## Finding the thickness of a film with (101) faces that gives NaGaTe2 (I4/mcm) the wanted electron affinity

For NaGaTe2 (I4/mcm), we search for the thickness of a film with (101) faces that gives an electron affinity of 4.17 eV within 0.02 eV, calculating each setting with PBEsol in CP2K 2026.2. Keep in mind that calculations are available only at 7.8, 10.4, 13 and 15.5 Å, so the answer has to be one of these settings.

The calculation at 7.8 Å comes out at 3.92 eV. A value that is too low at an extreme setting leaves only one direction open. Accordingly, 10.4 Å was examined next, and it gave 4.08 eV. Continuing in the same direction to 13 Å, we find 4.17 eV. The result lies within the tolerance, and we are done.

The following table gathers every run from the steps above, in the order they were made.

| thickness (Å) | electron affinity (eV) |
|---|---|
| 7.8 | 3.92 |
| 10.4 | 4.08 |
| 13 | 4.17 |